### Selection of a crystal by ionisation energy from films that contain scandium

We sought, among 12 films that contain scandium, a crystal with an ionisation energy of 4.2 eV to within 0.1 eV. Candidates were calculated one after another with PBE using VASP. All structures used here were relaxed beforehand with PBEsol.

Values of the band gap from earlier calculations are collected for all candidates in the following table.

| candidate | crystal structure | film | band gap (eV) |
|---|---|---|---|
| ScNbC2(10-10) | R-3m | 3.7 Å | 0.152 |
| ScAlInN3(11-20) | P3m1 | 9.4 Å | 0.384 |
| La2ScAlO6(11-20) | R-3 | 5.6 Å | 3.784 |
| ScCuSe2(110) | I-42d | 8.0 Å | 0.880 |
| ScGe2SbTe5(010) | Cm | 8.9 Å | 0.263 |
| ScIn3N4(10-10) | – | 12 Å, Sc at the surface | 0.725 |
| Sc2O3(0001) | P-3m1 | 11.1 Å | 3.905 |
| Sc2GeTe4(100) | I-4m2 | 14.6 Å | 0.476 |
| Sc2GeS4(100) | I-4m2 | 5.2 Å | 1.004 |
| ScGaN2(11-20) | R3m | 8.3 Å | 1.567 |
| Sc2AlN3(001) | Immm | 9.2 Å | 0.879 |
| Li2ScInO4(100) | I-4m2 | 8.5 Å | 2.629 |

For films that contain scandium, earlier results indicate that the ionisation energy is mostly higher where the band gap is larger. The search made use of this relation.

The first candidate, ScNbC2(10-10), gives an ionisation energy of 3.5 eV. As the result falls short of the target, we turned to a crystal with a larger band gap, namely ScCuSe2(110) (0.880 eV), which yields 5.8 eV. A straight line through the two most recent results meets the target at a band gap near 0.374 eV. The nearest remaining candidate, ScAlInN3(11-20) with 0.384 eV, gives 4.2 eV. The result lies within the tolerance, and this crystal is therefore the one sought.